Using PET-OMat-S in UPET, the density of 11 crystals that contain silver is calculated one at a time until one comes to 3.398 g/cm³, within 0.500 g/cm³.

We already know the mean atomic mass of all the candidates. They are listed here:

\begin{tabular}{lrr}
\hline
candidate & structure & mean atomic mass (u) \\
\hline
NiAgIr2 & P3m1 & 137.75 \\
Ag2SnPbS4 & C2/m & 83.74 \\
Na12CuAgAu2O8 & Amm2 & 40.38 \\
AgPtW6 & Pm-3 & 175.75 \\
Al8NiAg7 & Pm-3m & 64.35 \\
Ag2GePbSe4 & I-4 & 101.43 \\
YAg & CsCl type & 98.39 \\
TaNbAg2O6 & R3 & 58.56 \\
Mg2InAgS4 & I-42m & 49.94 \\
Ag4Pt3Ir & P-6m2 & 151.12 \\
CoAgSn2 & P-3m1 & 101.06 \\
\hline
\end{tabular}

Earlier results for crystals that contain silver show that those with a higher mean atomic mass mostly have a higher density, so I used that to guide the choice.

Starting with NiAgIr2, the result was 15.815 g/cm³.

Too high, so the search moved to a lower mean atomic mass. The next candidate, Na12CuAgAu2O8 with 40.38 u, gave 3.661 g/cm³.

That matches the target of 3.398 g/cm³ within the tolerance, so this is the crystal I was looking for. It took two runs to find it.